**Pressure as a control parameter for the density of Rb2AgBiCl6 (P4/mmm)**

This section determines the pressure at which the density of Rb2AgBiCl6 (P4/mmm) equals 4.00 g/cm³ to within 0.04 g/cm³, using PET-MAD-S 1.6 calculations in UPET 0.3.1. The available runs are restricted to 0, 2, 4 and 8 GPa, and no intermediate settings can be computed.

Starting at 8 GPa, the calculation returns 4.42 g/cm³. The current value is too high. It is known that pressure raises the density. The search therefore moves to 2 GPa, which yields 3.89 g/cm³. From a linear estimate based on the last two runs, the target lies at about 3.2 GPa. The next run is therefore made at 4 GPa, the nearest available setting, and gives 4.09 g/cm³. The available settings do not include one that reaches 4.00 g/cm³ within the tolerance. The results for the neighbouring settings 2 GPa and 4 GPa lie on either side of it, with 4 GPa the closer at 4.09 g/cm³. Linear interpolation between these results gives about 3.1 GPa.